## Search over pressure for a given minimum direct gap in ScGe2SbTe5 (P3m1)

For ScGe2SbTe5 (P3m1), the pressure that gives a minimum direct gap of 0.43 eV, within 0.01 eV, is sought here with rev-vdW-DF2 in VASP. The accessible settings are limited to 0, 0.5, 1 and 2 GPa, and no intermediate values can be run.

A first run at 2 GPa yields 0.30 eV. Because the opening run used the extreme setting and fell short of the target, the remaining options all lie on one side of it. Next in line is 0.5 GPa, with a result of 0.39 eV.

Next, a linear estimate through the last two runs gives about -0.17 GPa, so the run is made at 0 GPa, the nearest available. It gives 0.42 eV. That result lies within the tolerance, so the search stops here after three runs.

All runs described above are listed below in the order in which they were made.

```json
[
  {"pressure (GPa)": 2, "minimum direct gap (eV)": 0.30},
  {"pressure (GPa)": 0.5, "minimum direct gap (eV)": 0.39},
  {"pressure (GPa)": 0, "minimum direct gap (eV)": 0.42}
]
```